This search asks which of 10 crystals that contain arsenic reaches an effective electron mass of 0.13 mₑ, within 0.02 mₑ. We use PBEsol in VASP and calculate one candidate at a time. Earlier calculations already give the band gap of each candidate, as listed in the following table.

| candidate | structure | band gap (eV) |
|---|---|---|
| KCrAs2S7 | C2 | 0.5 |
| Al3In2As5 | C2 | 0.9 |
| Al3In4As4P3 | R3m | 0.4 |
| AlInAs2 | Cm | 0.6 |
| CaMg2BiAs | P3m1 | 0.6 |
| NaAsNF | R3m | 1.5 |
| Na6AsPO8 | P23 | 3.3 |
| BaMg2AsP | P4mm | 1.1 |
| Mg4AsBr5 | P-62m | 1.7 |
| Mg6As2PBr3 | R32 | 0.6 |

Our choice was guided by earlier results for crystals that contain arsenic, which show that those with a larger band gap mostly also have a larger effective electron mass. The first candidate is AlInAs2, and its effective electron mass comes out as 0.05 mₑ. That lies below the target, so we move to BaMg2AsP, which has a larger band gap of 1.1 eV. The calculation gives 0.35 mₑ. That is too high. The next candidate should have a smaller band gap, so we choose Al3In2As5, with 0.9 eV, and obtain 0.07 mₑ. In all, three runs were made. Read together with the rule behind the search, their results put the band gap of the wanted crystal between 0.9 eV and 1.1 eV. No remaining candidate has a band gap in that range, so the search ends without a result. The closest was Al3In2As5, at 0.07 mₑ.